# Search over strain along [1-100] under uniaxial stress for a chosen uniaxial stress of AlNi (R-3m)

The aim is to find the strain along [1-100] under uniaxial stress that brings the uniaxial stress of AlNi (R-3m) to -1.79 GPa, with a tolerance of 0.20 GPa. Runs were done with MEAM in LAMMPS. Apart from -1.6, -0.8, +0.8 and +1.6 %, no settings are accessible to the runs.

At -0.8 %, a value of -0.84 GPa is obtained. The value so far is too high. Since more stretching needs more tensile stress, the next run uses -1.6 %, which gives -1.81 GPa. This falls within the tolerance, so the search is complete after two runs. Interpolating between the runs, a value of exactly -1.79 GPa is estimated at about -1.584 %.